At which share of Ge replaced by Si does the lattice parameter a of Zr3Ge3N8 (C2) come to 9.529 Å, within 0.020 Å? This is determined with PBE in GPAW. Calculations are available for 0, 33.3, 66.7 and 100 % only.

The search is started at 33.3 %, which gives 9.687 Å.

With the value too high and only one run available, the direction is unknown. A second run is therefore made at 66.7 %, giving 9.527 Å.

The target of 9.529 Å is met within the tolerance, and the search is stopped.